At what pressure does the lattice parameter c of SiGePb2C4 (P3m1) come to 11.499 Å, within 0.020 Å? This is settled by calculations with PBE in GPAW 26.7.0. Calculations are available only at 0, 5, 10 and 15 GPa.

The first run, at 5 GPa, gives 11.378 Å.

Since pressure usually shortens the lattice parameters and the present value is too low, 0 GPa is the natural next setting. It yields 11.499 Å.

This falls within the tolerance, which concludes the search.